Thickness of a film with (010) faces as a control parameter for the mean nearest-neighbour distance of AlTlAsP (Pm)

The thickness of a film with (010) faces at which the mean nearest-neighbour distance of AlTlAsP (Pm) reaches 2.4677 Å, within 0.0004 Å, was determined from PBE calculations performed with the unnamed plane-wave code. The search is limited to the values 6.2, 10.4, 14.6 and 18.7 Å, at which calculations can be performed.

At 14.6 Å, a value of 2.4650 Å was obtained.

The value was too low. To establish the direction of the change, a further run was carried out at 6.2 Å, which gave 2.4586 Å.

The last step went in the wrong direction, so 18.7 Å, on the other side, was tried next. It gave 2.4674 Å.

This is within the tolerance, and the search was therefore ended.